We ask which of 13 films that contain titanium has a density of states near the Fermi level of 0.85 states/eV per atom, within 0.06 states/eV per atom. We compute the density of states near the Fermi level for one candidate at a time with PBEsol in Quantum ESPRESSO 7.5. The table gives the mean nearest-neighbour distance of the candidates, taken from earlier calculations.

```
candidate	crystal structure	film	mean nearest-neighbour distance (Å)
TiNbAlC(10-10)	P-3m1	13.3 Å	2.278
ZrTi3N4(110)	P4/mmm	10.8 Å	2.071
Hf2TiC3(001)	Immm	19.1 Å	2.203
TiMo2(010)	P2_1/m	11.0 Å	2.618
Ti2Ga(10-10)	P6_3/mmc	3.9 Å	2.585
Ti4Ta2Ni3(111)	–	10 Å, Ta at the surface	2.469
TiOs(110)	CsCl type	8.7 Å	2.589
Zr2Ti2CrN5(010)	Immm	4.4 Å	2.090
Ti2VCN2(010)	Immm	6.2 Å	2.024
HfTi2CN2(010)	Imm2	8.7 Å	2.077
TiTaRu2(110)	P4/mmm	4.3 Å	2.549
ZrHfTi4N6(100)	C2/m	4.6 Å	2.102
Ti4Al2CN(10-10)	P-3m1	5.2 Å	2.198
```

The choice of candidates follows a trend in earlier results for films that contain titanium. There, a larger mean nearest-neighbour distance mostly comes with a higher density of states near the Fermi level.

The search begins with TiMo2(010). Its density of states near the Fermi level is 1.02 states/eV per atom. The value lies above the target, so we move to a smaller mean nearest-neighbour distance. TiTaRu2(110) has 2.549 Å and gives 0.79 states/eV per atom. This crystal is therefore the one sought, and the search ends.